Which of 10 crystals with the half-Heusler structure that contain molybdenum had an elastic constant C11 of 97.93 GPa, to within 10.00 GPa, was determined by calculating one candidate at a time with MACE-MPA-0 in MACE.

Values of the formation energy, taken from earlier calculations, were available for all candidates and are listed below.

| candidate | formation energy (eV/atom) |
|---|---|
| CoMoSi | -0.21 |
| IrMoSi | -0.29 |
| TiAlMo | 0.56 |
| TiCuMo | 0.95 |
| PdMoSi | 0.12 |
| TiMoSi | 0.27 |
| NiMoSi | 0.01 |
| RuMoSi | -0.20 |
| PtMoSi | -0.01 |
| VMoSi | 0.30 |

In earlier results for crystals with the half-Heusler structure that contain molybdenum, those with a higher formation energy had mostly shown a lower elastic constant C11. The candidates were selected on this basis. The search started with PdMoSi, for which the result was 238.36 GPa. The result exceeded the target, and TiAlMo, whose formation energy was 0.56 eV/atom, was chosen for its higher formation energy. It gave 93.20 GPa. This crystal met the tolerance, and the search stopped after two runs.